### Identification of a crystal with the required formation energy among crystals that contain tantalum

Sought is the crystal among 11 crystals that contain tantalum with a formation energy of -2.85 eV/atom, within 0.10 eV/atom. The formation energy is calculated one candidate at a time with PBEsol in VASP. Earlier calculations give the following values of mean nearest-neighbour distance for the candidates.

| candidate | structure | mean nearest-neighbour distance (Å) |
|---|---|---|
| Hf2TaCN2 | Pm | 2.2238 |
| TaWMoP3 | Amm2 | 2.4605 |
| BaCa2Ta3O9 | P-3m1 | 2.1417 |
| TaVRu2 | P4/mmm | 2.6000 |
| LiTa3O8 | Pmmn | 1.8657 |
| TaMnAl10 | P312 | 2.6946 |
| TiTa2Si6 | C222 | 2.5542 |
| Ta2BiPSe4O4 | Cm | 2.1175 |
| TaNbCo5Ru | Pmm2 | 2.5438 |
| TaSbO4 | Pc | 1.9818 |
| Ta2GeC | R-3m | 2.3231 |

The choice is guided by a trend seen in earlier results for crystals that contain tantalum: the mean nearest-neighbour distance and the formation energy mostly rise together. First, TaVRu2 is calculated. Its formation energy is -0.27 eV/atom. The result is too high. TaSbO4, whose mean nearest-neighbour distance is smaller at 1.9818 Å, follows and gives -2.25 eV/atom. Too high. A smaller mean nearest-neighbour distance is chosen next, that of LiTa3O8 (1.8657 Å), which yields -2.79 eV/atom. This crystal is therefore the one that was sought, and the search ends.